For BiClO (P4/nmm), the pressure is varied until the volume per atom comes to 17.172 Å³ within 0.070 Å³, with each run calculated by PBE+D3(BJ) in Quantum ESPRESSO 7.5. At present, the calculations can be carried out at 0, 2, 4 and 6 GPa only.

The search begins at 0 GPa, which gives 18.619 Å³. The value so far is too high. Because pressure lowers the volume per atom, the next run uses 4 GPa, which gives 17.585 Å³. From the last two runs, a straight line puts the target at about 5.6 GPa. Closest to that is 6 GPa, with a result of 17.219 Å³. With this result inside the tolerance, no further runs are needed.

In the table that follows, each run described so far is listed in the order in which it was made.

| pressure (GPa) | volume per atom (Å³) |
|---|---|
| 0 | 18.619 |
| 4 | 17.585 |
| 6 | 17.219 |